Search among crystals that contain nitrogen for a set transverse speed of sound

Using UPET 0.3.1 with PET-MAD-S 1.6, candidates among 10 crystals that contain nitrogen are calculated one by one until one has a transverse speed of sound of 3.013 km/s, within 0.090 km/s. The mean atomic mass, already known, is listed for each candidate:

| candidate | structure | mean atomic mass (u) |
|---|---|---|
| Y2Sc2InN5 | Immm | 45.3 |
| Nb2VCN2 | I4/mmm | 46.1 |
| Zr2HfTiN4 | C2/m | 58.1 |
| ZrHfRu2N4 | P2/m | 66.0 |
| ZrHf5N4 | Pm | 104.0 |
| Sc2AlGaN4 | R3m | 30.3 |
| LuYN2 | P4/mmm | 73.0 |
| Ta4CN | P31m | 125.0 |
| Ta2W3MoN6 | Amm2 | 91.1 |
| ScAl5N6 | P3m1 | 22.0 |

For crystals that contain nitrogen, earlier results link a higher mean atomic mass with a lower transverse speed of sound in most cases. Candidates are picked with this in mind. For ZrHfRu2N4, taken first, the transverse speed of sound is 3.841 km/s. The result is above target. Next comes Ta2W3MoN6, whose mean atomic mass is higher at 91.1 u, and it gives 2.967 km/s. Search ends at Ta2W3MoN6, which gives 2.967 km/s.